# Which of the crystals that contain tin has the wanted band gap

We have 11 crystals that contain tin. We want one whose band gap is 0.77 eV, give or take 0.10 eV. Candidates are calculated one by one with PBEsol in VASP.

Below is the volume per atom for each candidate. These values come from earlier calculations.

| candidate | volume per atom (Å³) |
|---|---|
| Cd4Sn3Pb (I-42m) | 25.77 |
| MgSnPbS3 (I4mm) | 22.90 |
| NiSn2 (P-3m1) | 19.82 |
| HfSnO4 (P4/mmm) | 10.79 |
| Hf3Si2Ge2SnO16 (C2) | 9.96 |
| Mg2CdSnO4 (Imm2) | 16.01 |
| BaSrTiSnO6 (P4mm) | 13.01 |
| In2Ni3Sn (P-6m2) | 16.77 |
| Sc2GeSnO7 (Cm) | 13.32 |
| InNiSn (half-Heusler) | 19.30 |
| AlAgAu5Sn (R3m) | 17.58 |

Among crystals that contain tin, a larger volume per atom mostly goes with a smaller band gap. We use this to choose the next candidate. Our first choice is MgSnPbS3. The calculation gives 0.48 eV. The result is below the target. We move to NiSn2, with a smaller volume per atom of 19.82 Å³. Its result is 0.00 eV. The result for NiSn2 moved away from the target, against the rule of thumb. So the volume per atom is not all that counts. We carry on. A smaller volume per atom should bring the value up. So we try In2Ni3Sn, at 16.77 Å³. The result is 0.00 eV. That is too low. So we pick a crystal with a smaller volume per atom: BaSrTiSnO6, whose volume per atom is 13.01 Å³. It gives 1.87 eV. The last two results, joined by a straight line, point to a volume per atom of roughly 15.22 Å³. Next: Mg2CdSnO4 (16.01 Å³), result 0.75 eV. This crystal meets the target of 0.77 eV. The search is complete.